At which biaxial strain in the (11-20) plane does the band gap of InCuO2 (P6_3/mmc) reach 0.406 eV, within 0.010 eV? Calculations with PBEsol in VASP answer this. Values are available at -1.6, -0.8, 0, +0.8 and +1.6 %. Other settings have no entries.

Run 1 is at 0 %. The result is 0.343 eV.

Too low. A single run gives no direction, so we try +0.8 %. The result is 0.278 eV.

Drawing a straight line through the last two results puts the target near -0.78 %. The closest setting we can use is -0.8 %. The result is 0.410 eV.

This matches the target of 0.406 eV within the tolerance. The search stops after three runs.